We search 12 crystals that contain nickel for a volume per atom of 6.06 Å³, with a tolerance of 0.20 Å³. Candidates are calculated one by one using PET-OMAD-S in UPET. Each candidate's mean atomic mass is already available. The table lists it.

| candidate | mean atomic mass (u) |
|---|---|
| ZnNi (P4/mmm) | 62.04 |
| Sc3Ni2Pt (P-3m1) | 74.56 |
| NiCu3 (Cu3Au type) | 62.33 |
| LiNiH2 (P4/mmm) | 16.91 |
| Ni4CuAgSn2 (P4/mmm) | 80.45 |
| Al2NiOs (P4/mmm) | 75.72 |
| Mg4NiAg3Sb4 (P-43m) | 80.55 |
| CoNi2PtSi4 (Pm) | 60.47 |
| Zn3Ni3Ge2 (Pmm2) | 64.68 |
| ZrNiCu (P-62m) | 71.15 |
| Al3Ni2Ru (P-3m1) | 49.90 |
| Zr2TiNiSi4 (Pm) | 50.17 |

Earlier results for crystals that contain nickel suggest a rule. Those with a higher mean atomic mass mostly show a larger volume per atom, and this steers the choice.

Starting with Sc3Ni2Pt, we get 15.98 Å³.

The value is too high. LiNiH2, with a lower mean atomic mass of 16.91 u, comes next and gives 6.15 Å³.

This crystal meets the target of 6.06 Å³, and the search stops here.